Pressure needed to reach a target lattice parameter a in Hf5MoC4 (P-3m1)

At which pressure does the lattice parameter a of Hf5MoC4 (P-3m1) reach 3.201 Å, within 0.002 Å? This is answered here by calculations with PBEsol in VASP. For this question, results exist at 0, 2, 4, 6 and 8 GPa only.

We begin at 8 GPa, where the calculation gives 3.179 Å.

Because pressure usually shortens the lattice parameters, a result that is too low tells us which side to search on. The next run uses 4 GPa and gives 3.201 Å. This meets the target within the tolerance, and the search stops after two runs.